### Matching the volume per atom of Ti2Ta2NbCo5 (P4/mmm) to a goal through the biaxial strain in the (110) plane

At what biaxial strain in the (110) plane does the volume per atom of Ti2Ta2NbCo5 (P4/mmm) come to 13.907 Å³, within 0.020 Å³? Calculations with PBE in VASP answer this. The available settings are limited to -3, -1.5, 0, +1.5 and +3 %.

We start at 0 % and get 13.716 Å³.

Our current value is too low, and stretching a crystal usually gives it more volume. The search therefore moves to +3 %, which gives 13.921 Å³.

The result is close enough to the target, so we are done after two runs.